The aim is to find, among 9 films that contain phosphorus, one whose electron affinity equals 4.228 eV within 0.040 eV. Candidates are calculated one at a time with HSEsol, using VASP. The geometries entering these calculations had been relaxed with PBE.

The following table lists the band gap of the candidates, taken from earlier calculations.

```
candidate         crystal structure                   film  band gap (eV)
Ge6P2N4O3(110)                    –  9 Å, P at the surface          1.208
B2PN(11-20)                     R3m                  8.7 Å          1.120
AuPS4(100)                      I-4                  9.8 Å          1.378
Al5As3P2(11-20)                 R3m                  8.0 Å          1.882
Al2PN(11-20)                   P3m1                  7.0 Å          2.332
AlIn2As2P(11-20)               P3m1                  8.4 Å          1.857
Al2AsP(11-20)                   R3m                  9.9 Å          1.500
AlIn2AsP2(11-20)               P3m1                  6.2 Å          1.263
BP(10-10)                  wurtzite                 16.6 Å          1.134
```

The choice of candidates follows a trend from earlier results for films that contain phosphorus: a larger band gap mostly comes with a smaller electron affinity. The first candidate is Al2PN(11-20), with a calculated electron affinity of 3.511 eV. This is below the target, so a crystal with a smaller band gap is next: AlIn2As2P(11-20), with 1.857 eV. It gives 3.795 eV. From the last two results, a linear estimate suggests a band gap of about 1.133 eV. Among the remaining crystals, BP(10-10) (1.134 eV) is closest, and its value is 4.222 eV. It is the crystal that was looked for, and the search ends here.